To find which of 8 crystals of space group Fm-3m reaches an effective electron mass of 0.576 mₑ, to within 0.050 mₑ, the candidates go through optB88-vdW calculations in CP2K 2026.2 one at a time. The following table lists the minimum direct gap of the candidates, known from earlier calculations.

```
candidate	minimum direct gap (eV)
BaSrTi2O6	1.7
Cs2NaAlCl6	4.0
Cs2NaInCl6	2.9
Cs2NaLaCl6	5.1
Cs2NaSbCl6	3.2
Cs2NaYCl6	5.1
Na2YAuCl6	2.3
Cs2LiYCl6	4.9
```

Among crystals of space group Fm-3m, a larger minimum direct gap has mostly gone with a larger effective electron mass in earlier results, and the search uses this to pick candidates.

The search starts with Na2YAuCl6, whose effective electron mass turns out to be 0.392 mₑ. That is too low, so the next candidate should have a larger minimum direct gap: Cs2NaInCl6, at 2.9 eV. It gives 0.441 mₑ. If the last two results are joined by a straight line, the target falls at a minimum direct gap of roughly 4.6 eV. Of the remaining crystals, Cs2LiYCl6 (4.9 eV) is nearest, and it yields 1.449 mₑ. A straight line through the last two results puts the target at a minimum direct gap of about 3.2 eV. Of the crystals left, Cs2NaSbCl6 comes nearest, at 3.2 eV, and gives 0.584 mₑ. The value lies within the tolerance, which makes this crystal the answer to the search.